For Si3GeO8 (C2), the volume per atom depends on biaxial strain in the (001) plane. The aim is a value of 13.47 Å³, within 0.07 Å³. The calculations are done with SCAN in VASP. The settings at which a calculation may be performed are restricted to -2.4, -1.2, 0, +1.2 and +2.4 %.

Start at 0 %. The result is 14.09 Å³.

So far the result was too high. It is known that stretching a crystal usually gives it more volume. That pointed to -2.4 % as the next setting. The run gave 13.45 Å³. This is within the tolerance. The search ends here.